Determination of the biaxial strain in its plane at which HfPtSe2S2 (single layer) attains a target band gap

It was to be determined at which biaxial strain in its plane the band gap of HfPtSe2S2 (single layer) comes to 0.501 eV within 0.008 eV. Calculations were performed with GPAW 26.7.0 at the LDA level. Prior to these calculations, the structures were relaxed with r2SCAN. For this search, computations are limited to the settings 0, +0.8, +1.6 and +3.2 %.

The first run, at +1.6 %, gave 0.579 eV. The first value lies above the target. To establish which way to proceed, a second run was carried out at +0.8 %. The result was 0.542 eV.

The last two results, joined by a straight line, place the target at about −0.09 %. At 0 %, the nearest setting available, 0.502 eV was obtained. This lies within the tolerance, and the search is ended.